The search covers 12 crystals of space group P4/mmm. Its aim is an effective hole mass of 0.33 mₑ, within 0.07 mₑ. Each step is one calculation with PBEsol in VASP. Each candidate has a band gap from earlier calculations. These values are collected in the table.

```
candidate,band gap (eV)
KN3,3.5
RbLiI2,3.2
Ti3SnPb2O9,1.2
Hf2SnPb3O9,2.4
NaInICl,0.8
Tl2SnPbI6,0.4
Ca6SbPN2,0.5
CsNaPb2Br6,1.5
KMg4As2P,1.1
RbN3,3.7
LaTi2AgO6,1.8
TiSiPb2O6,0.9
```

Earlier results for crystals of space group P4/mmm show a trend. Those with a larger band gap mostly have a larger effective hole mass. This guides the choice of candidate. For KMg4As2P, the first candidate, the effective hole mass is 0.59 mₑ. The value is too high. The search moves to a smaller band gap. For NaInICl, with 0.8 eV, the result is 0.14 mₑ. If the last two results are joined by a straight line, the target corresponds to a band gap of roughly 0.9 eV. Among those not yet calculated, TiSiPb2O6 (0.9 eV) is nearest, and the result is 0.38 mₑ. This crystal meets the target of 0.33 mₑ. The search ends here.